Finding among crystals that contain arsenic a crystal with a given maximum zone-centre phonon frequency without LO shift

The aim is to find, among 10 crystals that contain arsenic, a crystal with a maximum zone-centre phonon frequency without LO shift of 207.6 cm⁻¹, accepted within 20.0 cm⁻¹. Each candidate is calculated separately with PET-OMat-S, using UPET 0.3.1.

Each candidate's mean atomic mass is already known. The table below lists these values.

```
candidate    structure  mean atomic mass (u)
Ca2AlCd2As         P-6                 67.81
NiPtAs          P4/nmm                109.56
In2BSb2As        I-4m2                 93.15
AlIn2As3         P-3m1                 80.23
ScIn4BAs5N        P3m1                 75.31
Al2In2Sb3As       Imm2                 90.48
TmAs         rock salt                121.93
AlB3As4          P-43m                 44.89
Ga5InAs2P4          Cm                 61.43
Al2CuAsTe2       I-4m2                 74.61
```

For crystals that contain arsenic, earlier results indicate that the maximum zone-centre phonon frequency without LO shift is mostly lower where the mean atomic mass is higher. The search uses this to decide which candidate to try.

The first crystal to be calculated is AlIn2As3, and the result is 249.8 cm⁻¹.

To bring the value down, the next candidate should have a higher mean atomic mass. The choice is Al2In2Sb3As, at 90.48 u, which gives 219.2 cm⁻¹.

The search is complete after two runs, because this crystal matches the target within the tolerance.